Which of 12 films that contain rhodium has a work function of 4.641 eV, within 0.020 eV? We calculate the work function one candidate at a time with PBE in GPAW 26.7.0.

From earlier calculations we already know the mean nearest-neighbour distance of each candidate:

| candidate | crystal structure | film | mean nearest-neighbour distance (Å) |
|---|---|---|---|
| Fe2RhRu(110) | – | 8 Å, Rh at the surface | 2.54 |
| CoRh(10-10) | R-3m | 6.1 Å | 2.51 |
| Rh2Ir(11-20) | CdI2 type | 6.8 Å | 2.61 |
| Co2Rh(10-10) | CdI2 type | 11.3 Å | 2.46 |
| Rh3SiGe2(100) | – | 9 Å, Si at the surface | 2.42 |
| Al4CuRh(100) | I422 | 6.0 Å | 2.48 |
| LaRhGe3(100) | I4mm | 4.5 Å | 2.63 |
| SrRh2Ge2(101) | I4/mmm | 7.9 Å | 2.57 |
| RhGe(001) | Pnma | 9.7 Å | 2.47 |
| Rh3Ge2As(100) | – | 9 Å, As at the surface | 2.45 |
| Rh2SnBi(10-10) | – | 7 Å, Sn at the surface | 2.69 |
| MgRh2Bi(10-10) | – | 7 Å, Mg at the surface | 2.68 |

Earlier results give us a hint for films that contain rhodium. Those whose mean nearest-neighbour distance is larger mostly have a work function that is smaller, so we pick candidates with that in mind.

The search begins with MgRh2Bi(10-10), which gives 3.830 eV. With the result below the target, the next choice is Rh3Ge2As(100), which has a smaller mean nearest-neighbour distance of 2.45 Å. Its result is 4.753 eV. The last two results, joined by a straight line, call for a mean nearest-neighbour distance of about 2.48 Å. We take Al4CuRh(100), the nearest remaining match at 2.48 Å, and get 4.304 eV. From a straight line through the last two points, the target should sit at a mean nearest-neighbour distance of about 2.46 Å. Co2Rh(10-10), at 2.46 Å, is the closest one left and gives 4.632 eV. That is a hit: Co2Rh(10-10) gives 4.632 eV, close enough to 4.641 eV, found after four runs.